# Which of the crystals of space group R3m has the wanted Fermi velocity

Among 12 crystals of space group R3m, the aim is one with a Fermi velocity of 5.3 ×10⁵ m/s, within 0.1 ×10⁵ m/s. Candidates are calculated one after another with LDA in Quantum ESPRESSO. The crystal structures had been relaxed with PBE+D3(BJ) before these calculations. Each candidate's mean atomic mass is known beforehand and listed here.

| candidate | mean atomic mass (u) |
|---|---|
| VSnBC | 48.12 |
| SnTeS | 92.79 |
| SiPbSb2 | 119.70 |
| ReTeS | 115.29 |
| HfPbPN | 107.67 |
| TaS2 | 81.69 |
| TaSe2 | 112.96 |
| NbSeS | 67.98 |
| ZrSeS | 67.42 |
| VGeBC | 36.60 |
| NbS2 | 52.34 |
| AlAuPCl | 72.59 |

Earlier results for crystals of space group R3m show that those with a higher mean atomic mass mostly have a higher Fermi velocity. I used this to choose the candidates.

The first candidate is VSnBC, with a Fermi velocity of 2.3 ×10⁵ m/s.

The value is too low, so a higher mean atomic mass is needed. HfPbPN, at 107.67 u, gives 4.2 ×10⁵ m/s.

That is too low, so the next candidate has a higher mean atomic mass: SiPbSb2, at 119.70 u. It gives 5.3 ×10⁵ m/s.

So this crystal is the one that was wanted, and no further candidates need to be checked.